Searching among crystals of three elements for a target maximum zone-centre phonon frequency without LO shift

We have 11 crystals of three elements and want one with a maximum zone-centre phonon frequency without LO shift of 266.39 cm⁻¹, give or take 20.00 cm⁻¹. The maximum zone-centre phonon frequency without LO shift is calculated with PBE, using GPAW, for one crystal at a time. From earlier calculations we already know the volume per atom of every candidate. These values are collected in the following table.

```
candidate  structure  volume per atom (Å³)
SnPbSe2         R-3m                  28.8
NaAuSe        P4/nmm                  22.2
TiNbGe4         F222                  16.3
Cs5RbBr6        P2/m                  41.5
Li2GaRh        F-43m                  13.6
AlGa4As5          Cm                  23.9
HfGeO4         I-4m2                  12.7
InAlSb2          R3m                  32.9
YAlO3           P3m1                  12.6
KNbSe3           R3m                  28.0
RuWMo2       Heusler                  15.5
```

For crystals of three elements, earlier results give a useful rule: the volume per atom and the maximum zone-centre phonon frequency without LO shift mostly move in opposite directions, so a larger volume per atom points to a lower maximum zone-centre phonon frequency without LO shift. We let this guide the search.

We start with NaAuSe. Its maximum zone-centre phonon frequency without LO shift is 157.10 cm⁻¹. Since we are below the target, we move to a smaller volume per atom. The candidate is TiNbGe4 (16.3 Å³), and it gives 277.60 cm⁻¹. This crystal meets the target of 266.39 cm⁻¹ within the tolerance, so it is the one we were looking for. The search took two runs.